### Screening crystals that contain iron for longitudinal speed of sound

Which of 8 crystals that contain iron has a longitudinal speed of sound of 4.51 km/s, to within 0.10 km/s? The longitudinal speed of sound is obtained candidate by candidate from PET-OMat-S calculations in UPET. The following table gives the known mean atomic mass of every candidate.

\begin{tabular}{lrr}
\hline
candidate & structure & mean atomic mass (u) \\
\hline
Fe2Ni4Pt3 & C2/m & 103.52 \\
FeNiSb & half-Heusler & 78.77 \\
AlFeAs2O6 & R3m & 32.87 \\
Fe2SbAsS2 & P2\_1 & 62.08 \\
Fe5NiTe6 & P-3m1 & 91.96 \\
Fe4TeS7 & R3 & 47.95 \\
FeNi4GeO8 & F-43m & 35.09 \\
Sr2FeOsO6 & Fm-3m & 51.73 \\
\hline
\end{tabular}

Earlier calculations on crystals that contain iron indicate that mean atomic mass and longitudinal speed of sound mostly move in opposite directions: a higher mean atomic mass usually accompanies a lower longitudinal speed of sound. The candidates are chosen accordingly.

1. For the first candidate, FeNi4GeO8, the calculation gives 6.63 km/s.
2. As the result exceeds the target, the next candidate has a higher mean atomic mass. This is FeNiSb, at 78.77 u, which gives 4.39 km/s.
3. The value lies below the target. The search therefore moves to Fe2SbAsS2, with a lower mean atomic mass of 62.08 u, and obtains 6.51 km/s.

The search ended without a match. The results so far and the rule that guided the search place the wanted crystal at a mean atomic mass between 62.08 u and 78.77 u, but none of the untried candidates lies in that range. The closest result was that of FeNiSb, at 4.39 km/s.